This search uses PBEsol in GPAW to find out at which biaxial strain in the (001) plane the strain normal to the plane of GaAlAs2 (P-4m2) comes to 1.4 %, within 0.2 %. For this, the options are -1.6, -0.8, +0.8 and +1.6 %, with nothing outside that list.

The search opens with a run at -0.8 %. The result is 0.8 %. So far the result is too low, and a crystal that is stretched in a plane usually gets thinner across it. That points to -1.6 %, and the run there gives 1.5 %. This is close enough to 1.4 %, and the search ends. Interpolated between the runs, the precise target of 1.4 % corresponds to about -1.486 %.